Aim: to find which of 10 indium vacancies has a defect formation energy of 1.58 eV, within 0.08 eV. The defect formation energy is calculated with SevenNet-0+D3(BJ) in SevenNet, one candidate at a time. The table below lists the outward shift of the neighbours of each candidate, taken from earlier calculations.

```
candidate   crystal structure                                                defect  mean outward shift of neighbours (Å)
AlInO3               P6_3/mmc                          In vacancy, cell of 29 atoms                                 0.201
In3SbAs2                   Cm            In vacancy (site 5 of 6), cell of 23 atoms                                -0.258
GaInAs2                   R3m                          In vacancy, cell of 27 atoms                                -0.443
GaInSeS                  P3m1   In vacancy (next to 1 In and 3 S), cell of 47 atoms                                -0.774
ZnIn2S4                spinel                          In vacancy, cell of 27 atoms                                -0.140
Al2GaIn2P5                 Pm            In vacancy (site 4 of 4), cell of 39 atoms                                -0.386
Ga2In2SeS3               P3m1  In vacancy (next to 1 Ga and 3 Se), cell of 31 atoms                                 0.021
InSe                    P-6m2            In vacancy (site 2 of 2), cell of 31 atoms                                -0.742
GaIn3Se2S2               P3m1  In vacancy (next to 1 In and 3 Se), cell of 31 atoms                                -0.735
In2SeS                  P-6m2   In vacancy (next to 1 In and 3 S), cell of 31 atoms                                -0.007
```

For indium vacancies, previous results show that the defect formation energy is mostly higher where the outward shift of the neighbours is larger. The next candidate is chosen with this in mind. The first candidate is the In vacancy in In3SbAs2, and its defect formation energy comes out at 2.00 eV. The result exceeds the target. The next candidate therefore has a smaller outward shift of the neighbours: the In vacancy in GaInAs2 (-0.443 Å), which gives 1.63 eV. The crystal sought has thus been found, and the search is complete.